# Finding the strain along [001] under uniaxial stress that gives Ga3As2P (Cm) a chosen band gap

Here the band gap of Ga3As2P (Cm) should come out at 1.070 eV, within 0.010 eV. The unknown is the strain along [001] under uniaxial stress. We search for it with GLLB-SC runs in GPAW. The calculations used structures already relaxed with a different method, PBE. The available settings are -2.4, -1.2, 0, +1.2 and +2.4 %. No others can be run.

A first calculation at 0 % gives 1.167 eV. The result lies above the target, and one run gives no direction. So we also run at +2.4 %, which gives 0.967 eV. Fit a straight line to the last two points. It meets the target at about +1.2 %. So the next run is at +1.2 %, the nearest setting, and gives 1.071 eV. The result falls within the tolerance. No further runs are needed.